Volume per atom of LiZn2O3 (C2/c) as a function of strain along [010] under uniaxial stress

The question is at which strain along [010] under uniaxial stress the volume per atom of LiZn2O3 (C2/c) comes to 9.05 Å³ to within 0.01 Å³. It is answered by calculations with PET-OMAD-S in UPET. Calculations can be carried out at the following settings only: -2.4, -1.6, -0.8 and 0 %.

Run 1, at −0.8 %, gives 9.08 Å³. At this stage the result is too high, and stretching a crystal usually gives it more volume. Setting −1.6 % is therefore run next. It gives 9.05 Å³. The value is within the tolerance, which ends the search after two runs.